On the dependence of the mean nearest-neighbour distance of Si3Ge3N8 (Pm) on share of Ge replaced by C

At which share of Ge replaced by C does the mean nearest-neighbour distance of Si3Ge3N8 (Pm) reach 1.5999 Å, within 0.0100 Å? Calculations with PBEsol in GPAW are used to answer this. Calculations are available at 0, 33.3, 66.7 and 100 % and at no other settings.

We begin at 100 %, where the calculation yields 1.5466 Å.
Since the first run sat at a limit of the range and undershot, the remaining candidates all lie on one side. Of these, 66.7 % comes next, with a result of 1.6048 Å.
The target of 1.5999 Å is thereby met within the tolerance, after two runs in all.
An interpolation between the runs places the exact value of 1.5999 Å at about 69.5 %.